This section determines the pressure that gives La2YTaO7 (Cmmm) a mean nearest-neighbour distance of 2.126 Å, within 0.002 Å, from PBEsol calculations in SIESTA 5.4.2. The available settings are limited to 0, 2.5, 5, 7.5 and 10 GPa.

We start at 2.5 GPa and obtain 2.135 Å. The current value is too high. Since pressure usually brings the atoms closer together, the next run uses 5 GPa and gives 2.126 Å. This lies within the tolerance of the target, and the search ends here.